# Finding the biaxial strain in the (001) plane that gives Ge2N2O (Cmc2_1) the band gap I want

Which biaxial strain in the (001) plane brings the band gap of Ge2N2O (Cmc2_1) to 2.397 eV, within 0.008 eV, can be answered with PBE calculations in VASP 6.6.1, and that is what was done here. Keep in mind that the available settings are limited to 0, +0.5, +1 and +1.5 %.

The search begins at 0 %, which gives 2.450 eV. The first run used the setting at the very end of the range, and its result was too high, so the search continued with the settings on the only side left, beginning with +0.5 %. It gave 2.392 eV. The result is within the tolerance, which ends the search after two runs.